This work finds, by PBEsol calculations with VASP, the biaxial strain in the (010) plane for which the mean nearest-neighbour distance of Ba2LaNbO6 (C2/m) equals 2.1486 Å to within 0.0020 Å. Within this study, simulations are restricted to -1.5, -0.75, 0, +0.75 and +1.5 %.

Starting from 0 %, the result is 2.1675 Å.

The value so far is too high. Since stretching a crystal usually moves its atoms apart, the next run uses -1.5 % and gives 2.1479 Å.

Agreement with the target of 2.1486 Å is within the tolerance, which concludes the search after two runs.

The interpolated setting for exactly 2.1486 Å is about -1.446 %.